For MgZnO2 (R-3m), the biaxial strain in the (0001) plane is sought at which the shear modulus comes to 70.77 GPa, with a tolerance of 1.00 GPa. Each run is a PBEsol calculation in Quantum ESPRESSO 7.5. Calculations are available only at 0, +1.5, +3 and +4.5 %.

The initial run is made at 0 % and gives 84.59 GPa. A value that is too high at the extreme setting of the range leaves only one direction open. The search continued with +1.5 % and obtained 77.68 GPa.

A linear estimate from the last two runs places the target near +3.0 %. The closest setting that can be used is +3 %, and it yields 70.16 GPa. With this result inside the tolerance, the search is complete.